Calculations with PBE in GPAW are used to determine the biaxial strain in the (110) plane at which the density of Si (diamond) equals 2.22 g/cm³, within 0.01 g/cm³. Only a limited set of settings is available for the calculations, namely -1.5, -0.75, 0, +0.75 and +1.5 %.

A first run is made at 0 %, and a value of 2.27 g/cm³ is obtained.

It is known that stretching a crystal usually lowers its density. With the current value too high, the setting is therefore moved to +1.5 %, and 2.22 g/cm³ is obtained. The result agrees with the target within the tolerance, so the search is stopped after two runs.